The search covers 10 carbon-doped crystals, with a gap between filled and empty levels of 0.933 eV, within 0.040 eV, as the aim. One candidate at a time is calculated with r2SCAN in the unnamed plane-wave code.

For each candidate the change in volume per atom is known from earlier calculations and appears in the following table.

| candidate | crystal structure | defect | change in volume (%) |
|---|---|---|---|
| Si2Ge3SnN8 | Pm | C-doped, cell of 28 atoms | 1.30 |
| Ga2AsP | Pmn2_1 | C-doped, cell of 32 atoms | -3.10 |
| ScGa2N3 | P6_3mc | C-doped, cell of 48 atoms | 0.48 |
| Si3Ge3N8 | P-6 | C-doped, cell of 42 atoms | 0.90 |
| AlGa5P3N3 | P3m1 | C-doped, cell of 48 atoms | -0.30 |
| Hg2SiGeP4 | I-4 | C-doped, cell of 40 atoms | -2.32 |
| Nb4As3P | C2 | C-doped, cell of 32 atoms | -2.12 |
| Cu2ZnSnS4 | I-4 | C-doped, cell of 32 atoms | -2.57 |
| ZnS | wurtzite | C-doped, cell of 48 atoms | -1.37 |
| Al2Ga3InN6 | Cm | C-doped, cell of 36 atoms | 0.94 |

For carbon-doped crystals, earlier results show that a larger change in volume per atom mostly goes with a larger gap between filled and empty levels, and this guides the choice.

For C-doped Si3Ge3N8, the first candidate, the gap between filled and empty levels comes out as 1.425 eV. Since the result lies above the target, the next candidate should have a smaller change in volume per atom. The choice is C-doped AlGa5P3N3 (-0.30 %), giving 0.000 eV. A straight line through the last two results puts the target at a change in volume per atom of about 0.49 %. Of the crystals left, C-doped ScGa2N3 comes nearest, at 0.48 %, and gives 0.709 eV. The results so far, together with the rule that guided the search, place the change in volume per atom of the wanted crystal between 0.48 % and 0.90 %, yet no untried candidate falls in that interval. The closest result, 0.709 eV, belongs to C-doped ScGa2N3, and the search ends here after three runs.